The goal is a volume per atom of 10.59 Å³ for RuO2 (rutile), within 0.01 Å³. We change the biaxial strain in the (110) plane and calculate the volume per atom with r2SCAN, using VASP. The available settings are -0.5, 0, +0.5 and +1 %. No other values can be used.

The first run is at 0 %. It gives 10.43 Å³. The value so far is too low. Since stretching a crystal usually gives it more volume, we move to +1 %. It gives 10.59 Å³. This is close enough to 10.59 Å³. We stop after two runs.